Runs with MACE-MPA-0+D3(BJ) in MACE were used to locate the biaxial strain in the (10-10) plane at which the density of LuYAl2O6 (P-3m1) equals 5.883 g/cm³ to within 0.006 g/cm³. We can run the calculations at -0.8, 0, +0.8 and +1.6 % and at no other setting.

A first calculation at 0 % returns 5.970 g/cm³. So far the value is too high. The next setting follows from the fact that stretching a crystal usually lowers its density, which points to +0.8 %. Its result is 5.928 g/cm³.

From the last two runs, a linear estimate lands at about +1.66 %. At +1.6 %, the closest setting available, the result is 5.885 g/cm³. The value is acceptably close to 5.883 g/cm³, so no further runs are needed.